ScTiC2 (R-3m): locating the strain along [0001] under uniaxial stress that yields a chosen transverse strain

For ScTiC2 (R-3m), the strain along [0001] under uniaxial stress is sought at which the transverse strain equals 0.619 % to within 0.060 %. The transverse strain is calculated with PBEsol using VASP. Only the settings -2, -1, +1 and +2 % were available for the calculations.

The series began at -1 %, with a result of 0.304 %. It is known that a crystal that is stretched in one direction usually shrinks across it. As the present value is too low, the search moved to -2 %, which gave 0.621 %. The target is thus met within the tolerance, and the search concludes.